Calculations with LDA in CP2K are used to find the biaxial strain in its plane at which the mean nearest-neighbour distance of Bi2TeSe2 (single layer) is 2.9082 Å, within 0.0020 Å. The available runs are restricted to -2, -1, 0, +1 and +2 %, and no intermediate settings can be computed.

Starting at 0 %, the calculation returns 2.9170 Å. The current value is too high. It is known that stretching a crystal usually moves its atoms apart. The search therefore moves to -2 %, which yields 2.8998 Å. Linear estimation from the last two results places the target near -1.0 %. The closest setting available is -1 %, where the value is 2.9082 Å. At -1 %, the value of 2.9082 Å falls within the tolerance, which concludes the search after three runs.